# Selecting from crystals that contain nitrogen a crystal of given band gap

The task is to find one of 13 crystals that contain nitrogen whose band gap is 0.882 eV, within 0.200 eV. The band gap is obtained from calculations with HSE06 in VASP, made for a single candidate at a time. All structures had first been relaxed with PBEsol, and the present calculations were carried out on these relaxed structures. For guidance we have the mean atomic mass of each candidate, which is known in advance and given in the following table.

```
candidate	structure	mean atomic mass (u)
AgHg2N	P4/mmm	130.76
ScGa2InB4N8	C2	28.41
ZrSi5N8	I-4	24.55
ScAlInN3	I4mm	38.13
GaBN2	P3m1	27.14
YGa2InN4	P2/m	49.90
Hf2TiCrN4	Pmm2	64.11
YAl2InN4	P3m1	39.21
AlB4Sb4N	R3m	57.13
ScCN2F	Cmcm	20.80
Sc4GaN5	R-3m	31.96
TiNbNO3	P2_1	33.80
La4H3N3	P2/m	60.07
```

Earlier results for crystals that contain nitrogen show that those with a higher mean atomic mass mostly have a smaller band gap. This guides the choice among the candidates.

We begin with YAl2InN4, for which the calculation gives 2.430 eV.

Since the result exceeds the target, we turn to a higher mean atomic mass and take Hf2TiCrN4, with 64.11 u, which gives 0.000 eV.

A straight line through the last two results puts the target at a mean atomic mass of about 55.07 u. Of the candidates left, AlB4Sb4N comes nearest, with 57.13 u, and it gives 0.000 eV.

Being too low, this points towards a lower mean atomic mass. The candidate YGa2InN4, with a mean atomic mass of 49.90 u, gives 1.311 eV.

Taken together, the results so far and the rule that guided the search place the wanted crystal at a mean atomic mass between 49.90 u and 57.13 u. None of the candidates not yet computed falls within that interval, so the search ends here without a match. The closest result was that of YGa2InN4, at 1.311 eV.